Selecting from crystals that contain cadmium by minimum direct gap

The task is to find, among 10 crystals that contain cadmium, a crystal with a minimum direct gap of 6.404 eV within 0.200 eV. We use G0W0@PBE in ABINIT 10.8.3 and treat the candidates one by one. The crystal structures used here come from an earlier relaxation with PBEsol. The table below gives the known mean atomic mass of each candidate.

```
candidate         structure  mean atomic mass (u)
KCdF3      cubic perovskite                    42
MgCdSeS                P3m1                    62
ZnCdF4                 Cmmm                    42
CdS               rock salt                    72
MgCd2S3                P3m1                    58
CdF2               fluorite                    50
MgCdTe2               P-4m2                    98
ZnCd2S3                P3m1                    64
Zn2CdSe2S              P3m1                    72
Cd2SeS                P-4m2                    84
```

The choice of the next candidate follows a trend seen in earlier results for crystals that contain cadmium: a higher mean atomic mass mostly comes with a smaller minimum direct gap.

We begin with MgCdSeS, which gives 2.987 eV. Too low a value calls for a lower mean atomic mass. With 42 u, KCdF3 fits, and its calculation yields 8.018 eV. A linear estimate from the last two results places the target near a mean atomic mass of 48 u. We take CdF2, the closest of those left at 50 u, and obtain 6.364 eV. This crystal matches the target 6.404 eV and ends the search after three runs.